Finding the biaxial strain in the (0001) plane that gives Mn5Si3 (P6_3/mcm) a chosen mean nearest-neighbour distance

At which biaxial strain in the (0001) plane does the mean nearest-neighbour distance of Mn5Si3 (P6_3/mcm) reach 2.3028 Å, within 0.0040 Å? Calculations with r2SCAN in VASP answer this. The possible settings are -3, -1.5, 0, +1.5 and +3 %. Values between them were not calculated.

At 0 %, the first result is 2.2858 Å. The last result was too low. In general, stretching a crystal usually moves its atoms apart. This led to +1.5 % as the next setting, with a result of 2.3037 Å. This is close enough to the target. The search took two runs in all. Interpolation between the runs gives exactly 2.3028 Å at about +1.42 %.